# Search over pressure for a chosen lattice parameter b of ScInSi2O7 (C2)

I want to know at which pressure the lattice parameter b of ScInSi2O7 (C2) reaches 8.47 Å, within 0.01 Å. I answer this with PBEsol calculations in Quantum ESPRESSO 7.5. The available runs cover 0, 3, 6 and 12 GPa and nothing in between.

The first run, at 0 GPa, gives 8.56 Å. With the value too high, I used what is known from physics: pressure usually shortens the lattice parameters. That pointed me to 3 GPa, and the run gave 8.49 Å.

That moved toward the target without reaching it. Next is 6 GPa, further on, which gives 8.42 Å. I found no setting that works. 3 GPa and 6 GPa are neighbouring settings, and the target of 8.47 Å lies between their results, but neither result is within the tolerance. The closer one is 3 GPa, at 8.49 Å. A straight line between the two results reaches the target at about 3.9 GPa.